**A search of crystals of space group Fm-3m for a target formation energy**

This section shows how to search a set of 11 crystals of space group Fm-3m for a formation energy of -0.98 eV/atom, within 0.10 eV/atom. The formation energy of each candidate is calculated in turn with r2SCAN in VASP 6.6.1.

The following table gives the mean nearest-neighbour distance for every candidate. These values were obtained in earlier calculations.

| candidate | mean nearest-neighbour distance (Å) |
|---|---|
| Sr2CrSnO6 | 2.10 |
| CsRbCd2Br6 | 2.99 |
| CsGaCl3 | 2.70 |
| Ca3Al | 3.44 |
| Li2TaNbO6 | 2.13 |
| Li2NbVO6 | 2.03 |
| Ir7Sb | 2.76 |
| Tl2SnBr6 | 2.86 |
| Nb3W | 2.83 |
| LaAl2BiO6 | 2.04 |
| LiRePb2O6 | 2.09 |

It helps to know a trend seen in earlier results for crystals of space group Fm-3m: a larger mean nearest-neighbour distance usually comes with a higher formation energy. We rely on this trend when picking candidates.

1. We begin with LiRePb2O6. Its formation energy comes out as -1.63 eV/atom.
2. We are below the target, so we look for a larger mean nearest-neighbour distance. The choice falls on Li2TaNbO6, with 2.13 Å, which gives -2.74 eV/atom.
3. This is a step in the wrong direction, although the rule of thumb suggested otherwise. The mean nearest-neighbour distance is clearly not all that counts, as the case of Li2TaNbO6 shows. We are below the target, so we look for a larger mean nearest-neighbour distance. The choice falls on Tl2SnBr6, with 2.86 Å, which gives -1.02 eV/atom.

This is the crystal we were looking for, and the search ends here after three runs.